# The pressure that gives Al2CuIr (P4/mmm) a chosen Fermi velocity

The target is a Fermi velocity of 7.26 ×10⁵ m/s for Al2CuIr (P4/mmm), with a tolerance of 0.01 ×10⁵ m/s. The setting varied is the pressure. Each run uses PBEsol in GPAW. Calculations could be carried out at 0, 2, 4 and 8 GPa and at no other settings.

We begin at 0 GPa. The result is 7.22 ×10⁵ m/s. Since the first setting lies at one end of the range, a result that is too low leaves only one side open. The search moves to 4 GPa. This run gives 7.27 ×10⁵ m/s. The run at 4 GPa gives 7.27 ×10⁵ m/s, which is close enough to 7.26 ×10⁵ m/s. This concludes the search. The exact target of 7.26 ×10⁵ m/s would lie at roughly 3.20 GPa, by interpolation between the runs.